# A search for a wanted shear modulus among crystals that contain gadolinium

Which of 14 crystals that contain gadolinium has a shear modulus of 32.8 GPa, within 1.0 GPa? Calculations in SevenNet with SevenNet-0 answer this, one candidate after another. We already have the mean nearest-neighbour distance of each candidate from earlier calculations. The values are as follows.

| candidate | structure | mean nearest-neighbour distance (Å) |
|---|---|---|
| GdScTe2 | R-3m | 2.98 |
| GdSiO | R-3m | 2.33 |
| GdPtBi | P4_2/mmc | 2.97 |
| GdY2Fe9 | R3m | 2.58 |
| GdYN2 | P4/mmm | 2.48 |
| LaGdP2O8 | I-4m2 | 1.70 |
| GdAg | CsCl type | 3.19 |
| LiGd | CsCl type | 3.25 |
| NaGdSeS | R3m | 2.87 |
| GdYIn2O6 | Cm | 2.17 |
| GdCd2 | cubic Laves | 3.15 |
| LaGdCu2O4 | C2/m | 1.96 |
| LaGdY10 | Cm | 3.58 |
| Gd3TiC | Pm-3m | 2.71 |

For crystals that contain gadolinium, earlier results link mean nearest-neighbour distance and shear modulus. When the mean nearest-neighbour distance is larger, the shear modulus is mostly lower. This guides the search. GdAg is the first candidate. It gives a shear modulus of 13.5 GPa. Since the result is too low, the next candidate has a smaller mean nearest-neighbour distance. It is GdY2Fe9, whose mean nearest-neighbour distance is 2.58 Å. The calculation gives 34.8 GPa. A straight line through the last two results puts the target at a mean nearest-neighbour distance of about 2.64 Å. Among the remaining candidates, Gd3TiC comes nearest, at 2.71 Å. It gives 30.7 GPa. The search ends here without a match. The results so far, together with the rule that guided the search, place the wanted mean nearest-neighbour distance between 2.58 Å and 2.71 Å. None of the untried candidates has a mean nearest-neighbour distance in that range. The closest result was that of GdY2Fe9, at 34.8 GPa.